**Matching a set Young's modulus within a group of crystals of space group P4/nmm**

The search looks among 15 crystals of space group P4/nmm for one with a Young's modulus of 71.3 GPa, within 7.0 GPa. Each candidate is calculated in turn with PET-OMat-S in UPET. Earlier calculations provide the volume per atom of all candidates. They are collected in the table below.

| candidate | volume per atom (Å³) |
|---|---|
| LiScC2 | 10.8 |
| CeMgBiSb | 28.3 |
| ZrBrCl | 24.0 |
| NaMgAs | 23.4 |
| MgAgSb | 22.8 |
| LaFeBiO | 21.2 |
| InFe2Co4Ge | 12.6 |
| PtW | 15.8 |
| ThPt2Ge2 | 19.4 |
| LaCoNiGe2 | 17.4 |
| NaZnAs | 21.0 |
| TiVCo4Sn2 | 13.8 |
| NaAgSe | 22.4 |
| NaGdInHg | 26.3 |
| LiScCoH5 | 8.3 |

In crystals of space group P4/nmm, the volume per atom and the Young's modulus mostly move in opposite directions, as earlier results show. Those with a larger volume per atom thus tend to have a lower Young's modulus. This guided the search. The first calculation, for MgAgSb, gives 43.4 GPa. The result is below the target. So the next candidate has a smaller volume per atom: NaZnAs, at 21.0 Å³. It gives 50.5 GPa. A straight line through the two latest results points to a volume per atom near 15.7 Å³. PtW has a volume per atom of 15.8 Å³, the closest among those left. The result is 230.1 GPa. The value is too high. The search moves to a larger volume per atom. ThPt2Ge2, with 19.4 Å³, gives 66.8 GPa. This crystal is therefore the one sought.